Target: a band gap of 3.529 eV for BaSrTi2O6 (R3m), within 0.020 eV. Variable: biaxial strain in the (0001) plane. Method: G0W0@PBE in VASP. The atomic positions and cells were relaxed with PBEsol before this step. Only the following settings are available: -2, -1, 0 and +1 %.

At +1 %, the first run gives 3.647 eV.
A value that is too high at an end setting leaves one direction open. The search takes that direction. 0 % gives 3.541 eV.
That meets the tolerance, and the search stops after two runs.